Finding the strain along [010] under uniaxial stress that gives HfTaSi (Amm2) a chosen transverse strain

We want the strain along [010] under uniaxial stress at which HfTaSi (Amm2) has a transverse strain of -0.9 %, within 0.1 %. To find it, runs are made with CHGNet 0.3.0 in the chgnet package. Runs are possible at -3, -1.5, +1.5 and +3 % and at no other settings.

At -1.5 %, the starting point, the result is 0.7 %. So far the result is too high. Given that a crystal that is stretched in one direction usually shrinks across it, the setting on the side indicated is +1.5 %, and it yields -0.7 %. We are closer but not yet there. A run further on, at +3 %, yields -1.3 %. The search ends without a setting that fits. Between +1.5 % and +3 %, which sit next to each other among the available settings, the results bracket -0.9 % but both miss the tolerance. The nearer one is +1.5 %, giving -0.7 %, and a straight-line estimate places the target at about +2.0 %.